PBEsol calculations in VASP are used to find the pressure that gives NbSi4Ge2C3 (P3m1) a volume per atom of 13.37 Å³. A result within 0.05 Å³ counts as a match. Calculations can be run at 0, 3, 6, 9 and 12 GPa and at no other settings.

Starting at 0 GPa gives a value of 13.66 Å³.

The last result was too high. The choice of the next setting follows from the fact that pressure lowers the volume per atom. That setting is 3 GPa. It yields 13.37 Å³. This lies close enough to the target of 13.37 Å³. The search stops after two runs.